Calculations with r2SCAN, run in VASP, are used here to find the pressure that brings the volume per atom of OsB2 (Pmmn) to 8.98 Å³ within 0.02 Å³. The calculations can only be run at a fixed set of settings: 0, 4, 8 and 12 GPa.

At 0 GPa, the starting point, the result is 9.19 Å³. The result so far is too high, and physics points the way: pressure lowers the volume per atom. Moving accordingly to 8 GPa gives 8.98 Å³. With that, the target of 8.98 Å³ is met within the tolerance after two runs.